The aim was a band gap of 5.896 eV for LiCl (rock salt), within 0.006 eV, by adjusting the thickness of a film with (001) faces. All runs were PW91 calculations in FLEUR. These calculations start from structures relaxed earlier with PBE. The set-up only allows runs at 7.7, 10.3, 12.9 and 15.4 Å, so I can't check any intermediate values.

I started at 10.3 Å, which gave 5.877 eV. Since the result is below the target and one run says nothing about the direction, I ran a second calculation at 7.7 Å, which came to 5.782 eV.

That step went the wrong way, so the next run was at 12.9 Å, on the other side. It gave 5.892 eV. That falls within the tolerance, so no further runs were needed.

In case it's useful, here is the full set of runs, in the order they were done.

```
thickness (Å)  band gap (eV)
10.3                   5.877
7.7                    5.782
12.9                   5.892
```